At which biaxial strain in its plane does the mean nearest-neighbour distance of In6TeSe3S2 (single layer) reach 2.635 Å, within 0.002 Å? We answer this with PBE calculations in VASP. We can run the calculation at -1.2, 0, +1.2 and +2.4 %, but not at any other setting.

At 0 %, the first result is 2.647 Å.

Setting -1.2 % is tried next and gives 2.636 Å. The choice follows from the last result being too high, since stretching a crystal usually moves its atoms apart. This is within the tolerance, so the search stops here.